# Searching crystals that contain silicon for a given band gap

Consider 12 crystals that contain silicon. Using PBE in GPAW with local orbitals, we calculate the band gap candidate by candidate until one reaches 5.19 eV within 0.20 eV. We start from structures that had already been relaxed with r2SCAN. For each candidate we already know the mean atomic mass, as shown in the following table.

| candidate | structure | mean atomic mass (u) |
|---|---|---|
| Y2SiGeO7 | Cm | 36 |
| HfTi3Si4Ge4 | C2 | 60 |
| Si2CO6 | C222 | 18 |
| Co2SiGe | P2_1 | 55 |
| YScSi2O7 | C2 | 27 |
| Si2Ge3Sn | Imm2 | 65 |
| SiGe3O8 | C2 | 31 |
| ZrRu3Si2Ge2 | Pm | 74 |
| Si2Ge3Sn | Cc | 65 |
| GaSi | I-4m2 | 49 |
| Si3GeO8 | P3 | 24 |
| GaSi | wurtzite | 49 |

Earlier results for crystals that contain silicon show that mean atomic mass and band gap mostly move in opposite directions, so that a higher mean atomic mass tends to go with a smaller value of band gap. We use this to guide the choice among the candidates.

For Y2SiGeO7, our first candidate, the result is 4.54 eV.

The value lies below the target, so the next candidate should have a lower mean atomic mass. We take SiGe3O8, with 31 u, and obtain 3.86 eV.

This time the rule of thumb fails: SiGe3O8 lies further from the target than before, so the mean atomic mass cannot be all that counts. The search continues. We are below the target and therefore move to a lower mean atomic mass. For Si2CO6, at 18 u, we find 6.25 eV.

From a linear estimate through the last two results, the target should lie at a mean atomic mass near 24 u. Of the candidates still open, Si3GeO8 at 24 u is nearest. It gives 5.10 eV.

This is the crystal we were looking for, and it took four runs to find it.